The aim is to find, among 12 crystals of space group Pm, one with a maximum zone-centre phonon frequency without LO shift of 205.43 cm⁻¹ (tolerance 8.00 cm⁻¹). Candidates are calculated one by one using PET-OMAD-S in UPET.

Previous calculations supply the volume per atom of each candidate, shown in the table that follows.

| candidate | volume per atom (Å³) |
|---|---|
| AlGa3As3P | 22.08 |
| AlIn3Sb2As2 | 29.87 |
| HfTa3Si4 | 15.42 |
| Zn2Hg2Te3S | 28.81 |
| ZrTi3Si4 | 15.25 |
| Ga5InAs4P2 | 22.68 |
| Zn3HgS4 | 20.60 |
| ZrTi3Si3Ge | 15.50 |
| Ta3VO10 | 13.32 |
| Zn2Cd2TeSe3 | 26.59 |
| Cu6SbAsS8 | 18.33 |
| Zr3TiSi4 | 16.64 |

Earlier results for crystals of space group Pm show that those with a larger volume per atom mostly have a lower maximum zone-centre phonon frequency without LO shift, and this guided the choice of candidates.

The first candidate is ZrTi3Si4, with a maximum zone-centre phonon frequency without LO shift of 443.17 cm⁻¹. To bring the value down, a candidate with a larger volume per atom is needed. Ga5InAs4P2, whose volume per atom is 22.68 Å³, gives 347.47 cm⁻¹. The value is above the target, so Zn2Cd2TeSe3 is chosen for its larger volume per atom of 26.59 Å³. Its result is 207.32 cm⁻¹. As this is close enough to the target of 205.43 cm⁻¹, no further crystals were examined.